This entry determines, by calculations with PBE+D3(BJ) in VASP 6.6.1, the pressure that brings the change in volume per atom of Bi4Te4SeS (C2/m) to -10.25 % within 0.40 %. The available runs are limited to the settings 2, 4, 6 and 8 GPa.

Starting at 4 GPa, one obtains -7.69 %. Since the result is too high and its trend with the setting is not yet known, a further run follows at 8 GPa, with -12.60 %. A linear estimate from the last two results places the target near 6.1 GPa. The closest setting that can be used is 6 GPa, which yields -10.33 %. The result meets the target within the tolerance, and the search stops here, after three runs.